We look for the pressure that brings the density of Zn (hcp) to 8.2 g/cm³, within 0.1 g/cm³, using r2SCAN calculations in VASP. Only the settings 0, 5, 10 and 15 GPa are available for runs.

The first run, at 0 GPa, gives 7.4 g/cm³. 5 GPa is chosen next, because the value is too low and pressure raises the density. It gives 7.9 g/cm³. The last two runs give a linear estimate of about 8.0 GPa. At 10 GPa, the nearest available setting, the result is 8.2 g/cm³. This matches the target of 8.2 g/cm³ within the tolerance, so the search ends after three runs.